Among 11 crystals of two elements, which one reaches a quasiparticle mass enhancement of 1.37, within 0.01? Candidates are calculated one by one with PBEsol+DMFT in w2dynamics 1.1.5 on the bands of Quantum ESPRESSO 7.5. Structures came from an earlier relaxation with r2SCAN. DMFT describes the paramagnet at 600 K. Based on earlier calculations, the candidates have the following maximum lasting d-shell moment:

| candidate | structure | max. lasting moment of a d shell (μB) |
|---|---|---|
| TiCo2 | cubic Laves | 0.24 |
| Ti2O3 | R-3c | 0.17 |
| NbO2 | I4_1/amd | 0.04 |
| Pd3C | R-3c | 0.01 |
| AuPd | P4/mmm | 0.04 |
| In2Rh | antifluorite | 0.04 |
| Ti2In | P6_3/mmc | 0.47 |
| Pt2Rh | I4/mmm | 0.26 |
| V7Rh | Im-3m | 0.26 |
| CrP | NiAs type | 0.26 |
| Cr2C | I4/mcm | 0.22 |

Earlier results for crystals of two elements show that those with a larger maximum lasting d-shell moment mostly have a larger quasiparticle mass enhancement, which helps guide the choice.

I began with AuPd and got a quasiparticle mass enhancement of 1.06.

To bring the value up, Pt2Rh is next, as its maximum lasting d-shell moment is larger (0.26 μB). The result is 1.14.

The value falls short, so the choice falls on Ti2In, which has a larger maximum lasting d-shell moment of 0.47 μB. It gives 1.38.

This crystal matches 1.37 within tolerance, which ends the search.